We search 12 crystals of space group I-42m for a volume per atom of 10.314 Å³, with a tolerance of 0.700 Å³. Candidates are calculated one by one using PBE+D3 in CP2K.

The mean atomic mass of every candidate is already known and is listed below.

```
candidate	mean atomic mass (u)
GaAl3N4	25.84
Zn2InCuSe4	78.13
Cu2HgSiTe4	108.27
Zn2InAgSe4	83.67
Al3GaSb4	79.71
Cu2ZnSnSe4	78.38
GaAl3As4	56.29
Li2HgSiTe4	94.12
Au2HgSiTe4	141.63
Ag2HgSiTe4	119.35
CaSn2PbO6	58.07
BaSn2PbO6	67.79
```

Earlier results for crystals of space group I-42m show that those with a higher mean atomic mass mostly have a larger volume per atom. This guides the choice of the next candidate.

We start with Li2HgSiTe4 and obtain a volume per atom of 29.837 Å³. This is too high, so the next candidate has a lower mean atomic mass: GaAl3N4, with 25.84 u. It gives 10.768 Å³. With this result the target of 10.314 Å³ is met, and the search among the crystals is complete.